Which of 13 crystals that contain bromine has a band gap of 6.07 eV within 0.20 eV is determined by HSE06 calculations in the unnamed plane-wave code, one candidate at a time. The candidates, with their known mean atomic mass:

```json
[
  {"candidate": "RbBr", "structure": "zinc blende", "mean atomic mass (u)": 82.69},
  {"candidate": "RbBr", "structure": "Pm-3m", "mean atomic mass (u)": 82.69},
  {"candidate": "CsSnBr3", "structure": "Pm-3m", "mean atomic mass (u)": 98.27},
  {"candidate": "NH4Br", "structure": "P-43m", "mean atomic mass (u)": 16.32},
  {"candidate": "BiTeBr", "structure": "P3m1", "mean atomic mass (u)": 138.83},
  {"candidate": "KBr", "structure": "zinc blende", "mean atomic mass (u)": 59.50},
  {"candidate": "TaBr5", "structure": "C2/m", "mean atomic mass (u)": 96.75},
  {"candidate": "CsBr", "structure": "rock salt", "mean atomic mass (u)": 106.41},
  {"candidate": "BaBrF", "structure": "P4/nmm", "mean atomic mass (u)": 78.74},
  {"candidate": "RbBr", "structure": "CsCl type", "mean atomic mass (u)": 82.69},
  {"candidate": "Li2BrF", "structure": "P4/mmm", "mean atomic mass (u)": 28.20},
  {"candidate": "CsSnBr3", "structure": "cubic perovskite", "mean atomic mass (u)": 98.27},
  {"candidate": "CsBr", "structure": "zinc blende", "mean atomic mass (u)": 106.41}
]
```

The choice is guided by earlier results for crystals that contain bromine: where the mean atomic mass is higher, the band gap is mostly smaller. The first candidate is CsBr (zinc blende), with a band gap of 5.03 eV. Since the value falls short of the target, RbBr (zinc blende) follows, with a lower mean atomic mass (82.69 u) and a result of 5.17 eV. This is too low, so a crystal with a lower mean atomic mass is next: BaBrF, at 78.74 u. It gives 6.06 eV. The result is within tolerance, and the search ends with this crystal after three runs.